To identify which of 14 crystals that contain hafnium had a bulk modulus of 196.8 GPa within 8.0 GPa, the candidates were calculated individually with PET-OMAD-S in UPET 0.3.1.

The following table records the formation energy of the candidates, taken from calculations made earlier.

```
candidate    structure  formation energy (eV/atom)
Li2HfV            Pmmm                      0.4258
Hf4NbC3N2         Imm2                     −1.3579
HfTi3C4          Pm-3m                     −0.8940
HfTi3N2           Amm2                     −1.4441
ZrHfW2Mo2         Imm2                     −0.1452
HfSnN2            Ima2                     −0.8436
HfAl3       Cu3Au type                     −0.3733
CaHfCd2Sn4      P4/mmm                     −0.3014
Hf3TiNb2N6        C2/m                     −1.6932
HfNb3Si4            Pm                     −0.7385
Hf2TiC3         I4/mmm                     −0.9362
Hf2Si2PCl         P4mm                     −0.9297
ScHfRu2         P4/mmm                     −0.6923
ZrHfCN           I-4m2                     −1.5387
```

Earlier work on crystals that contain hafnium had shown a general tendency for a higher formation energy to accompany a lower bulk modulus, and the search followed this tendency.

CaHfCd2Sn4 was calculated first, and its bulk modulus was found to be 61.3 GPa. As the value fell short of the target, the next candidate was HfTi3N2, whose formation energy was lower at −1.4441 eV/atom. The result was 193.6 GPa. This crystal satisfied the requirement of 196.8 GPa, and the search closed after two runs.